We look for the biaxial strain in the (0001) plane that gives AlGaIn2O6 (R3) a minimum direct gap of 1.88 eV, to within 0.01 eV, using revPBE in SIESTA 5.4.2. We can run the calculations only at -3, -2, -1 and 0 %.

The run at 0 % gives 1.78 eV. Since the first run already uses an extreme setting and its value is too low, the search can only move one way. -1 % is next and gives 1.88 eV. That is within the tolerance. The search takes two runs in total.